The volume per atom of TiS2 (CdI2 type) as a function of biaxial strain in the (0001) plane

At which biaxial strain in the (0001) plane does the volume per atom of TiS2 (CdI2 type) reach 17.80 Å³, within 0.06 Å³? We answer this with LDA calculations in SIESTA. The calculations can be set up for the following settings and no others: -1.5, 0, +1.5 and +3 %.

We start at 0 % and obtain 17.38 Å³. It is known that stretching a crystal usually gives it more volume. The value so far is too low, so the next run uses +3 %, with a result of 18.19 Å³.

A straight line through the last two runs reaches the target at about +1.6 %. The nearest available setting is +1.5 %, which gives 17.78 Å³. With 17.78 Å³ at +1.5 %, the target of 17.80 Å³ is met after three runs.

The table below lists all runs described above, in the order in which they were made.

\begin{tabular}{lr}
\hline
strain (\%) & volume per atom (Å³) \\
\hline
0 & 17.38 \\
3 & 18.19 \\
1.5 & 17.78 \\
\hline
\end{tabular}